To find the biaxial strain in the (001) plane at which the strain normal to the plane of SrSnO3 (Imma) comes to 0.5 % within 0.1 %, we ran PBE calculations in GPAW 26.7.0. Calculations could be set up at -1.5, -0.75, +0.75 and +1.5 % and at no other settings.

The search began at +1.5 %. The result was -1.0 %.

Because a crystal that is stretched in a plane usually gets thinner across it and the last result was too low, the next setting followed directly: -0.75 %. Its run gave 0.5 %.

This was close enough to 0.5 %, which ended the search after two runs.